### Screening crystals of space group P3m1 that contain sulfur for a target density

Which of 10 crystals of space group P3m1 that contain sulfur has a density of 4.83 g/cm³, within 0.10 g/cm³? We calculate the density one candidate at a time with PET-OMAD-S+D3(BJ) in UPET. The candidates and their known mean atomic mass are as follows.

```
candidate  mean atomic mass (u)
Cd2TeS                     96.1
Hg3TeS2                   132.2
CdZnS2                     60.5
Zn2SeS                     60.4
SiSeS                      46.4
Mo2SeS3                    61.2
Cd3Te2S                   104.1
Zn3SeS2                    56.5
MgZn2SeS2                  49.7
WMo3Se5S3                  80.2
```

Among crystals of space group P3m1 that contain sulfur, a higher mean atomic mass has mostly gone with a higher density in earlier results. We use this to pick candidates.

1. Our first calculation, for WMo3Se5S3, yields 7.48 g/cm³.
2. The result is above the target. Next is SiSeS, with a lower mean atomic mass of 46.4 u, giving 4.23 g/cm³.
3. Fitting a straight line to the last two results gives a mean atomic mass near 52.6 u. Running MgZn2SeS2, at 49.7 u, yields 3.98 g/cm³.
4. Against expectation, MgZn2SeS2 moved the result away from the target. The mean atomic mass is clearly only part of the picture, and we continue. Since the value falls short, we try Mo2SeS3, whose mean atomic mass is higher at 61.2 u. It gives 6.03 g/cm³.
5. By a linear estimate the target lies at a mean atomic mass of about 54.5 u. Zn3SeS2 (56.5 u) is the nearest candidate left and gives 4.78 g/cm³.

This crystal fits the search, and no further candidates need to be checked.